The question here is at which pressure the change in volume per atom of PrO2 (fluorite) reaches -3.02 %, within 0.10 %. We answer it with PBEsol calculations in VASP. The settings available for a run are 2, 4, 6 and 8 GPa, and nothing in between.

To begin, we calculate at 8 GPa. The result is -3.87 %. With the first run at the end of the range already too low, every remaining candidate lies on one side. The workflow picks 6 GPa and obtains -2.97 %. The result falls within the tolerance, which completes the search.